At which biaxial strain in the (001) plane does the volume per atom of InBN2 (P-4m2) come to 9.85 Å³, to within 0.01 Å³? Calculations with PBEsol in VASP are used to answer this. Calculations are available only at the following settings: -1, -0.5, 0, +0.5 and +1 %.

The initial setting is 0 %, and the corresponding result is 9.91 Å³. So far the result is too high. It is known that stretching a crystal usually gives it more volume. The search therefore moves to -1 %, which yields 9.78 Å³. The straight line defined by the last two runs meets the target at approximately -0.46 %. The next run is therefore made at -0.5 %, the nearest available setting, giving 9.85 Å³. This is close enough to the target of 9.85 Å³ to satisfy the tolerance. The search therefore ends, having required three runs.